The aim is to find, among 12 crystals that contain cadmium, one whose longitudinal speed of sound is 3.75 km/s to within 0.05 km/s. Each candidate is calculated in turn with PET-OMAD-S, using UPET 0.3.1.

The mean atomic mass of each candidate is known beforehand and is shown below.

```
candidate               mean atomic mass (u)
CdPb4Te2Se3 (Cm)                      143.33
Cd3SnS4 (P4/mmm)                       73.02
Zn2Cd2TeSeS2 (P-42_1m)                 78.28
Zn2CdTeSe2 (P3m1)                      88.12
CdAgSb (half-Heusler)                 114.01
Cd2TeS (P-4m2)                         96.12
CdGeAs2 (Aem2)                         83.72
Cd3HgTe3S (Pm)                        119.08
In2CdSe4 (I-4)                         93.99
SrCd (CsCl type)                      100.02
Ca2CdCuS4 (P4/mmm)                     48.04
CdRuBiP (R3m)                         113.36
```

In earlier results for crystals that contain cadmium, the ones whose mean atomic mass is higher mostly have a longitudinal speed of sound that is lower, so the mean atomic mass is a useful guide here.

1. To start, we calculate Cd2TeS and get 3.51 km/s.
2. That is too low, so a crystal with a lower mean atomic mass is next: Zn2CdTeSe2, whose mean atomic mass is 88.12 u. It gives 3.78 km/s.

So this is the one, and no further candidates need checking.